At what biaxial strain in the (100) plane does Zr6HfCN6 (Cm) reach an in-plane stress of 4.44 GPa, to within 0.90 GPa? To find out, we run LDA calculations in VASP at several settings. You can choose from -1.5, -0.75, +0.75 and +1.5 %. Other settings cannot be run.

We start at −1.5 % and get −9.79 GPa. So far the value is too low, and more stretching needs more tensile stress. That points to −0.75 % as the next setting, and it gives −4.68 GPa. Drawing a straight line through the last two points puts the target near +0.59 %. We run at +0.75 %, the closest setting we can use, and get 4.36 GPa. The result falls within the tolerance, which completes the search.